## Candidates for a target elastic constant C13 among crystals that contain cobalt

Target: an elastic constant C13 of 60.1 GPa, within 3.0 GPa, among 14 crystals that contain cobalt. Each candidate is calculated separately with PET-OMat-S in UPET. For each candidate, the volume per atom from earlier calculations is as follows.

| candidate | volume per atom (Å³) |
|---|---|
| GaCo3SnS2 (R-3m) | 14.87 |
| Mn2Co2N (P4/mmm) | 10.66 |
| Co3Ir2Si10 (R-3m) | 13.99 |
| Co2NiAg (P4mm) | 12.57 |
| MnCoNi3Pd3 (P4mm) | 12.94 |
| CoAg (NiAs type) | 14.53 |
| TiCoNi3Si10 (R3m) | 13.85 |
| YCo6Ge6 (P6/mmm) | 13.59 |
| Co2Ag (CdI2 type) | 13.28 |
| Co4PtRuSi6 (I-42m) | 13.51 |
| VCr5Co4 (P4/mmm) | 11.74 |
| NbCo6Si2Ge4 (P-6m2) | 12.65 |
| CaFeCoSb2 (I-4m2) | 20.26 |
| LaMg2Co9 (R-3m) | 13.89 |

Earlier results for crystals that contain cobalt show that those with a larger volume per atom mostly have a lower elastic constant C13. This guides the choice of candidates. The first candidate is Co2Ag. Its elastic constant C13 comes out as 75.1 GPa. The value is above the target. The next candidate, CoAg, has a larger volume per atom (14.53 Å³) and gives 72.2 GPa. A straight line through the last two results puts the target at a volume per atom of about 19.75 Å³. Of the remaining candidates, CaFeCoSb2 comes nearest (20.26 Å³). It gives 61.9 GPa. With a deviation from 60.1 GPa inside the tolerance, this crystal is the one sought.